Finding the pressure for a set band gap in CdH6C2 (P2_1/c)

This entry finds the pressure at which the band gap of CdH6C2 (P2_1/c) reaches 3.985 eV, within 0.009 eV. Calculations with vdW-DF in SIESTA supply each value. Before these calculations, a relaxation with HSE06+D3 fixed the crystal structures. Runs are possible at 0, 0.5, 1 and 2 GPa only.

Starting at 0 GPa, the calculation gives 3.918 eV. The first result, from a setting at the end of the range, lies below the target. The remaining settings all lie on one side, and the search picks 1 GPa from them. This run returns 4.005 eV. Since the results at 0 GPa and 1 GPa bracket the target, the search continues at 0.5 GPa, between the two. This gives 3.961 eV. Between the neighbouring settings 0.5 GPa and 1 GPa the result passes 3.985 eV, yet neither setting reaches the tolerance. The search reports 1 GPa as the closest, with 4.005 eV, and estimates from a straight line that the target lies at about 0.77 GPa.

All runs appear below in the sequence in which they were carried out.

| pressure (GPa) | band gap (eV) |
|---|---|
| 0 | 3.918 |
| 1 | 4.005 |
| 0.5 | 3.961 |